Take 9 crystals that contain cadmium. We look for a formation energy of −0.255 eV/atom, with a tolerance of 0.040 eV/atom. We calculate one crystal after another with PBE in VASP. One thing is known in advance: the mean atomic mass. This table gives it for each candidate.

| candidate | structure | mean atomic mass (u) |
|---|---|---|
| Rb2CdSe2O6 | R-3m | 48.84 |
| Ca2CdCuS4 | P4/mmm | 48.04 |
| CaCdI2F2 | R-3m | 74.05 |
| Cd3Pt3SnSb | Pmm2 | 145.37 |
| CaBe6CdS8 | P-42m | 28.94 |
| MnCdTe2 | P312 | 105.64 |
| ZnCdO2 | Cm | 52.45 |
| PrMg2Cd | Heusler | 75.48 |
| Ba4Cr2Cd3As6 | Cmcm | 96.00 |

Earlier results give us a hint for crystals that contain cadmium. Those with a higher mean atomic mass mostly have a higher formation energy as well. We let this guide the choice. First up is Rb2CdSe2O6, which gives −1.285 eV/atom. We fell short. So we pick MnCdTe2, which has a higher mean atomic mass of 105.64 u. The result is −0.148 eV/atom. Fit a line through the two latest results. It suggests a mean atomic mass of roughly 100.29 u. Among the rest, Ba4Cr2Cd3As6 is closest with 96.00 u. That gives −0.587 eV/atom. Look at the window first. By our rule and the results, the mean atomic mass we want sits between 96.00 u and 105.64 u. Now look at what is left to try. Nothing untried lands between those two values. The nearest result came from MnCdTe2, with −0.148 eV/atom.